Which of 11 crystals that contain nitrogen has a volume per atom of 13.723 Å³, within 0.300 Å³? The volume per atom is calculated with rev-vdW-DF2 in VASP 6.6.1, one candidate at a time. As a guide, the following table gives the mean atomic mass of each crystal, already known.

```
candidate  structure  mean atomic mass (u)
InB2PN2         P3m1                 32.57
SnPbNF          Pmm2                 89.73
ScAlBN3         Cmcm                 20.79
ZnSnN2           R3m                 53.03
YGa2BN4         P3m1                 36.90
AlB7N8          Pmm2                 13.42
YAlBN3          Cmcm                 28.12
CoC2S2N2        C2/m                 25.01
AlGaSbN          R3m                 58.12
InB5P2N4        Amm2                 23.90
GaB3P2N2       P-6m2                 24.01
```

Earlier results for crystals that contain nitrogen show that those with a higher mean atomic mass mostly also have a larger volume per atom, and this guides the choice among the candidates.

Calculated first, YGa2BN4 has a volume per atom of 10.892 Å³.

The last result lies below the target, which points to a crystal with a higher mean atomic mass. AlGaSbN, at 58.12 u, produces 18.566 Å³.

Linear estimation gives a mean atomic mass of about 44.73 u for the target. Among the candidates left, ZnSnN2 lies nearest at 53.03 u, and its result is 13.843 Å³.

The result identifies this crystal as the one sought, which concludes the search.